Which of 11 crystals that contain calcium has a longitudinal speed of sound of 7.6 km/s, within 0.1 km/s? We calculate the longitudinal speed of sound one candidate at a time with CHGNet 0.3.0 in the chgnet package.

The candidates and their known mean atomic masses:

\begin{tabular}{lrr}
\hline
candidate & structure & mean atomic mass (u) \\
\hline
CaCu5 & P6/mmm & 59.6 \\
CaZn5 & P6/mmm & 61.2 \\
CaSnO3 & cubic perovskite & 41.4 \\
CaCdCo4O8 & F-43m & 36.9 \\
Ca2Fe2BrClO4 & Cm & 37.1 \\
Ca3TiCoO6 & R-3c & 29.4 \\
Ca2VSbO6 & P2\_1/c & 34.9 \\
BaCaHf2O6 & Pmm2 & 63.0 \\
Ca2ScVO6 & P2\_1/c & 27.2 \\
CaFeBrO2 & C2/m & 41.6 \\
Ca6Ti2CoNiO12 & R32 & 29.4 \\
\hline
\end{tabular}

Earlier results on crystals that contain calcium guide the search. In that group, crystals whose mean atomic mass is higher mostly have a lower longitudinal speed of sound.

CaSnO3 comes first. Its longitudinal speed of sound is 7.4 km/s.

The value lies below the target, so the next candidate has a lower mean atomic mass: Ca2Fe2BrClO4 at 37.1 u, giving 4.6 km/s.

This result for Ca2Fe2BrClO4 departs from the target despite its mean atomic mass, so the rule of thumb has limits. The search goes on. We need a lower mean atomic mass and take Ca2ScVO6, with 27.2 u. It returns 7.5 km/s.

With this the target 7.6 km/s is reached, and this crystal is our answer. The search uses three runs.